Among 8 crystals of space group I4_1md, we look for one whose longitudinal speed of sound is 2.8 km/s, to within 0.1 km/s. Each candidate is calculated separately with MACE-MPA-0, using MACE 0.3.16.

For every candidate the mean atomic mass is known in advance, as listed below.

```
candidate  mean atomic mass (u)
VS                        41.50
NbN                       53.46
ScTaO4                    48.32
Ba2Te3                   131.49
TiSiO4                    23.32
HfGeO4                    52.52
NbAs                      83.91
NbP                       61.94
```

Among crystals of space group I4_1md, a higher mean atomic mass has mostly gone together with a lower longitudinal speed of sound in earlier results. This helps us decide which candidate to try next.

For HfGeO4, the first crystal we calculate, the longitudinal speed of sound is 6.3 km/s. Since the value is too high, the next candidate should have a higher mean atomic mass. We take NbAs, with 83.91 u, which gives 6.2 km/s. This is too high, so we turn to a crystal with a higher mean atomic mass: Ba2Te3, whose mean atomic mass is 131.49 u. It gives 2.8 km/s. With this, the target of 2.8 km/s is met, and the search among the crystals ends.